We look for the biaxial strain in the (001) plane at which AlIn5P6 (Pm) has an in-plane stress of 1.347 GPa, within 0.300 GPa. The runs use PET-MAD-S 1.6+D3(BJ) in UPET. Runs can be carried out at -2, -1, +1 and +2 % and at no other setting.

At -1 %, the first run yields -1.482 GPa. The value so far is too low. Since more stretching needs more tensile stress, the next run uses +2 %. It gives 2.726 GPa.

A line through the last two points meets the target at about +1.0 %. The run at +1 %, the nearest setting, yields 1.398 GPa. This meets the target 1.347 GPa within the tolerance. The search ends, having taken three runs.